This entry seeks the pressure at which Cr3Si (Pm-3n) has a volume per atom of 11.22 Å³. A deviation of 0.03 Å³ is accepted. The runs use optB88-vdW in VASP. Runs are available only at the following settings: 0, 4, 8 and 16 GPa.

A first calculation at 8 GPa yields 11.08 Å³. The value so far is too low. It is known that pressure lowers the volume per atom. The next setting is chosen on the side this points to. That setting is 0 GPa. It gives 11.41 Å³. By a linear estimate, the target lies near 4.6 GPa. The next run uses 4 GPa, which is nearest. It gives 11.24 Å³. This lies within the tolerance, and the search ends.